We search 10 crystals of space group Imm2 for a net spin moment per atom of 0.35 μB, allowing 0.02 μB. The candidates are calculated one after another with PBE, using SIESTA. From earlier calculations we know the mean nearest-neighbour distance of each candidate. These values are collected below.

| candidate | mean nearest-neighbour distance (Å) |
|---|---|
| TiNbCrN3 | 2.09 |
| Cs2MnFeS4 | 2.51 |
| NiCuRh | 2.58 |
| TiTa2NbO8 | 2.01 |
| TiTa2MoO8 | 2.01 |
| CoNiCu | 2.49 |
| TiTa2VO8 | 1.99 |
| TiTa2CrO8 | 1.99 |
| ZrTi2NbO8 | 1.99 |
| MnCd4Te5 | 2.82 |

Earlier results for crystals of space group Imm2 show that those with a larger mean nearest-neighbour distance mostly have a larger net spin moment per atom. This guides the choice. Our first choice is TiTa2NbO8, and its net spin moment per atom is 0.14 μB. Too low. A larger mean nearest-neighbour distance should help, so the next candidate is CoNiCu, with a mean nearest-neighbour distance of 2.49 Å. It gives 0.78 μB. A straight line through the last two results puts the target at a mean nearest-neighbour distance of about 2.17 Å. Among the remaining candidates, TiNbCrN3 comes nearest, with 2.09 Å, and gives 0.36 μB. Since this result lies within the tolerance, this crystal is the one sought.